A search among crystals that contain titanium for a prescribed transverse speed of sound

From a pool of 11 crystals that contain titanium, one candidate at a time is calculated with PBE in SIESTA, with the goal of finding a transverse speed of sound of 3.266 km/s to within 0.060 km/s.

The table below gives the volume per atom of each candidate, taken from previous calculations.

```
candidate              volume per atom (Å³)
Ti4TeSe3 (P-6m2)                       18.6
Ti2PI (P-6m2)                          19.3
SrTi2SnO6 (Fm-3m)                      12.2
TiN (NiAs type)                         9.7
HfTiC2 (P4/mmm)                        11.5
TiPdSi (half-Heusler)                  17.0
SrTi2PbO6 (Fm-3m)                      12.4
TiAl6W (P4/mmm)                        15.5
TiTaAl2 (Pmmm)                         16.5
TiPtSi (half-Heusler)                  17.2
TiNbW2O8 (Pmmm)                        11.4
```

In the case of crystals that contain titanium, earlier work shows that a larger volume per atom is largely associated with a lower transverse speed of sound, and the search is steered accordingly.

The search starts with Ti2PI, yielding 3.073 km/s.

With the value too low, a smaller volume per atom is sought, and Ti4TeSe3 (18.6 Å³) is selected. It returns 3.298 km/s.

This crystal therefore meets the criterion of 3.266 km/s, and the search concludes after two runs.